The thickness of a film with (11-20) faces that gives Al2AsP (P3m1) a chosen mean nearest-neighbour distance

At what thickness of a film with (11-20) faces does the mean nearest-neighbour distance of Al2AsP (P3m1) come to 2.372 Å, within a tolerance of 0.001 Å? Calculations with MACE-MPA-0 in MACE are used to find out. For this question the available runs cover 5.9, 7.9, 9.9 and 11.9 Å only.

Starting at 5.9 Å, the calculation gives 2.359 Å. The opening run sat at the end of the available range and fell short of the target. Only one direction is left to try, so 7.9 Å follows, with a result of 2.360 Å. Still short of the target after a step in the right direction, the next run goes on to 9.9 Å and gives 2.368 Å. The direction is right but the distance too short. At 11.9 Å, further along, the value comes out at 2.373 Å. With this the result falls inside the tolerance, so no further runs are needed.

The runs described above are listed in the table below in the order in which they were made.

```
thickness (Å),mean nearest-neighbour distance (Å)
5.9,2.359
7.9,2.360
9.9,2.368
11.9,2.373
```